**Solving for strain along [110] under uniaxial stress: the uniaxial stress of BaO2 (I4/mmm)**

The task: find the strain along [110] under uniaxial stress at which BaO2 (I4/mmm) has a uniaxial stress of -1.01 GPa, to within 0.20 GPa. We compute with PBEsol in Quantum ESPRESSO 7.5. Runs are possible at -1.5, -0.75, +0.75 and +1.5 %, and at no other setting.

We start at +0.75 % and obtain 0.99 GPa.

We know that more stretching needs more tensile stress. With the current value too high, this points to -0.75 %, which yields -1.09 GPa.

This matches the target -1.01 GPa within the tolerance, so no further run is needed. The search uses two runs.